Let me now determine at which biaxial strain in the (100) plane the in-plane stress of Ba3TiSn2O9 (P4/mmm) equals -5.796 GPa to within 0.500 GPa. I calculate it with r2SCAN, running VASP. For this question I work with the settings -1.6, -0.8, +0.8 and +1.6 % only, because those are the ones at which a run can be done.

To start, I take +0.8 % and get 2.563 GPa. I have a value that is too high. Because more stretching needs more tensile stress, the next setting to try is -0.8 %, and it yields -2.788 GPa. If the value changed linearly, the target would be reached at about -1.70 %. The closest available setting is -1.6 %. It gives -5.829 GPa. This is near enough to -5.796 GPa, and the search is finished.